This search asks which of 12 crystals of three elements has a minimum direct gap of 1.665 eV to within 0.100 eV. Candidates are calculated one by one with PBE, using Quantum ESPRESSO.

The table below lists the formation energy of each candidate, taken from earlier calculations.

```json
[
  {"candidate": "K2BrCl", "structure": "P4mm", "formation energy (eV/atom)": -1.839},
  {"candidate": "ZnSiN2", "structure": "Pna2_1", "formation energy (eV/atom)": -0.785},
  {"candidate": "K3GaP2", "structure": "C2/c", "formation energy (eV/atom)": -0.394},
  {"candidate": "Rb3BrCl2", "structure": "P-6m2", "formation energy (eV/atom)": -1.911},
  {"candidate": "Zn3Te2S", "structure": "Cm", "formation energy (eV/atom)": -0.527},
  {"candidate": "TiGeO4", "structure": "P-4m2", "formation energy (eV/atom)": -2.150},
  {"candidate": "ScInO3", "structure": "R-3", "formation energy (eV/atom)": -2.493},
  {"candidate": "MgSiSb2", "structure": "Pna2_1", "formation energy (eV/atom)": -0.043},
  {"candidate": "Na5LiF6", "structure": "C2/m", "formation energy (eV/atom)": -2.721},
  {"candidate": "AlAgTe2", "structure": "I-42d", "formation energy (eV/atom)": -0.358},
  {"candidate": "Na4AgCl5", "structure": "Immm", "formation energy (eV/atom)": -1.574},
  {"candidate": "Al2GaP3", "structure": "Cm", "formation energy (eV/atom)": -0.560}
]
```

For crystals of three elements, earlier results suggest that as the formation energy rises, the minimum direct gap tends to fall. That helps in choosing which candidate to try. For ScInO3, the first candidate, the minimum direct gap is 3.270 eV. This is too high, so we go to a crystal with a higher formation energy: Na4AgCl5, whose formation energy is -1.574 eV/atom. It gives 3.034 eV. The result is above the target. Next is ZnSiN2, with a higher formation energy of -0.785 eV/atom, which gives 3.507 eV. The result for ZnSiN2 moved away from the target, against the rule of thumb. So the formation energy is not all that counts. We continue the search. We need a lower value, so we choose MgSiSb2 with its higher formation energy of -0.043 eV/atom. It gives 0.882 eV. A straight line through the last two points reaches the target at a formation energy near -0.264 eV/atom. The best match left is AlAgTe2, with a formation energy of -0.358 eV/atom, which gives 1.034 eV. Too low, so we pick a lower formation energy. For Al2GaP3, with -0.560 eV/atom, we get 1.724 eV. So this is the crystal that matches the target of 1.665 eV, and the search ends.